**Finding the biaxial strain in the (001) plane that gives SiGeN2O (P2_1) the wanted band gap**

The question is simple to state: what biaxial strain in the (001) plane gives SiGeN2O (P2_1) a band gap of 3.930 eV, to within 0.010 eV? Calculations with PBEsol in VASP 6.6.1 provide the answer. I can only run the calculation at the following settings: -2.4, -1.2, 0, +1.2 and +2.4 %.

A run at 0 % comes first, and it yields 3.799 eV. That is too low, and a single run does not tell me which way to go, so I make a second run at +1.2 %. It gives 3.644 eV. A linear estimate based on the last two runs gives about -1.0 %. Since -1.2 % is the nearest setting available, I run it and find 3.895 eV. The change was in the right direction, though not large enough. A run further on, at -2.4 %, yields 3.960 eV. Neither -2.4 % nor -1.2 % gives a result within the tolerance, although the target of 3.930 eV lies between them and no setting is available in between. The closest is -2.4 % with 3.960 eV. Interpolating linearly, I estimate that the target is reached at about -1.8 %.